Our target is a minimum direct gap of 1.2 eV, with a tolerance of 0.1 eV. The candidates are 10 crystals of four elements. We compute their minimum direct gaps one by one with PBEsol in the unnamed plane-wave code.

We already know the volume per atom for every candidate from earlier calculations. They are collected in the following table.

\begin{tabular}{lrr}
\hline
candidate & structure & volume per atom (Å³) \\
\hline
Sr2MgB2S6 & C2/m & 20.48 \\
HfSi4CN8 & Pm & 10.73 \\
Ca2H3NO6 & P-62m & 9.51 \\
Al2GaInP4 & Pmm2 & 21.48 \\
Zn2Cd5Se6S & R3m & 25.92 \\
LuScAl2O6 & P2\_1/c & 11.02 \\
Ba2LaTaO6 & Fm-3m & 16.16 \\
KScTi2O6 & Amm2 & 11.70 \\
NaMgAlO3 & C2/c & 11.34 \\
Be4CdSe2S3 & R3m & 17.12 \\
\hline
\end{tabular}

Earlier results give us a guide for crystals of four elements. In them, the volume per atom and the minimum direct gap mostly move in opposite directions. So a larger volume per atom points to a smaller minimum direct gap.

A first calculation for Ba2LaTaO6 yields a minimum direct gap of 3.5 eV.

We are above the target. We therefore move to a larger volume per atom. The candidate Zn2Cd5Se6S has 25.92 Å³ and gives 0.6 eV.

Too low. Next comes Al2GaInP4, with a smaller volume per atom of 21.48 Å³. It yields 1.5 eV.

Consider the range that the search rule and the earlier results allow. The wanted volume per atom lies between 21.48 Å³ and 25.92 Å³. We check the untried candidates against this range. None of them falls inside it. The best result remains 1.5 eV, obtained for Al2GaInP4.